**Crystals of 5 elements: search for a crystal with the required density**

Among 14 crystals of 5 elements, a crystal with a density of 4.915 g/cm³ (tolerance 0.100 g/cm³) was sought. Each candidate was calculated in turn with rev-vdW-DF2 in VASP 6.6.1.

The mean atomic mass of each candidate was already known and is listed below.

| candidate | structure | mean atomic mass (u) |
|---|---|---|
| Ti2Tl2AsPSe10 | Cm | 87.51 |
| NbMoTe2SeS | P3m1 | 92.51 |
| ReMoTeSeS2 | P3m1 | 92.14 |
| W3MoTe2SeS5 | Pm | 95.16 |
| Bi2Sb2Te3SeS2 | Cm | 118.74 |
| Ge2Sn6Te2Se5S | Pm | 96.23 |
| ZrHfTeSeS2 | Cm | 90.07 |
| CuSnH12N2O6 | P-1 | 14.47 |
| Mg2Pb2Te2SeS | P4mm | 103.66 |
| NbMoSn2Se3S5 | Cm | 68.62 |
| ZrNbSn2Se4S4 | P3m1 | 72.14 |
| Ge3PbTe2SeS | Pm | 98.92 |
| Bi3SbTe3SeS2 | Cm | 127.46 |
| ScGeSbTe3Se | Pm | 100.16 |

The choice was guided by earlier results for crystals of 5 elements, among which a higher mean atomic mass mostly went with a higher density.

1. Run one was done for CuSnH12N2O6 and gave 3.104 g/cm³.
2. The value was below the target. NbMoSn2Se3S5 followed, with a higher mean atomic mass of 68.62 u, and yielded 4.950 g/cm³.

NbMoSn2Se3S5 gave 4.950 g/cm³ and met the target. The search was closed after two runs.